Search for a target minimum direct gap among crystals that contain boron

The aim is to find which of 12 crystals that contain boron has a minimum direct gap of 0.952 eV, within 0.100 eV. The minimum direct gap is calculated with r2SCAN+rVV10 in VASP, one candidate at a time.

The table below lists the mean nearest-neighbour distance of each candidate, taken from earlier calculations.

```
candidate,structure,mean nearest-neighbour distance (Å)
InB5P3N3,Amm2,1.6428
AlB2PN2,Cm,1.5915
AlBN2,Pmma,1.5353
GaB2N3,Cmcm,1.5036
InBAsN,Amm2,1.7264
AlB5P2N4,P3m1,1.6726
Al3B4N7,Cm,1.5210
BN,Fmm2,1.4442
Al3B5N8,Amm2,1.5088
BP,P6_3/mmc,1.8471
Al2B4P3N3,Amm2,1.6601
GaB2N3,Fmm2,1.5180
```

For crystals that contain boron, earlier results show a general trend: where the mean nearest-neighbour distance is larger, the minimum direct gap is mostly smaller. This trend guides the choice.

1. The search begins with InBAsN, and the calculation gives 1.232 eV.
2. Since the result is above the target, a crystal with a larger mean nearest-neighbour distance is chosen next. This is BP, whose mean nearest-neighbour distance is 1.8471 Å, and its result is 1.018 eV.

That result is within the tolerance, so this is the crystal that was sought.